I ask which of 9 crystals of space group P-4m2 has an isotopically pure lattice thermal conductivity at 300 K of 9.3 W/(m K), within 2.0 W/(m K), and calculate the isotopically pure lattice thermal conductivity at 300 K for one candidate at a time with PET-OMAD-S in UPET 0.3.1. The following table collects the transverse speeds of sound of the candidates, taken from earlier calculations.

\begin{tabular}{lr}
\hline
candidate & transverse speed of sound (km/s) \\
\hline
Cd2TeS & 1.63 \\
InAlSb2 & 2.18 \\
GaAlN2 & 4.74 \\
MgZnTe2 & 1.85 \\
Be2TeS & 3.46 \\
CuInS2 & 2.20 \\
CdZnS2 & 2.30 \\
AlGa2InP4 & 3.12 \\
Al2Ga3InN6 & 4.02 \\
\hline
\end{tabular}

Earlier results for crystals of space group P-4m2 show that those with a higher transverse speed of sound mostly have a higher isotopically pure lattice thermal conductivity at 300 K, and I use this to guide the choice.

The first candidate is GaAlN2, and its isotopically pure lattice thermal conductivity at 300 K comes out as 138.6 W/(m K). That is too high, so I turn to a crystal with a lower transverse speed of sound: Cd2TeS, whose transverse speed of sound is 1.63 km/s. It gives 4.5 W/(m K). Drawing a straight line through the two latest results, I expect the target at a transverse speed of sound of roughly 1.74 km/s. Among those left, MgZnTe2, at 1.85 km/s, is nearest, and I obtain 11.0 W/(m K). This crystal meets the target of 9.3 W/(m K), so the search ends here.